Determination of the pressure at which Sb (R-3m) attains a prescribed product of resistivity and mean free path

For Sb (R-3m), the pressure is sought at which the product of resistivity and mean free path equals 60.6 ×10⁻¹⁶ Ω m² within a tolerance of 0.3 ×10⁻¹⁶ Ω m². The calculations are done with LDA in SIESTA. Calculations can be carried out only at the following settings: 0, 0.5, 1 and 2 GPa.

A first run is made at 0 GPa. It gives 70.2 ×10⁻¹⁶ Ω m².

The first run, at the extreme setting, gave a value that was too high, which leaves only one direction open. The run at 0.5 GPa comes next and yields 65.0 ×10⁻¹⁶ Ω m².

A linear estimate from the last two results places the target at about 0.92 GPa. The closest setting available, 1 GPa, gives 60.5 ×10⁻¹⁶ Ω m².

This result is acceptable within the tolerance, which ends the search.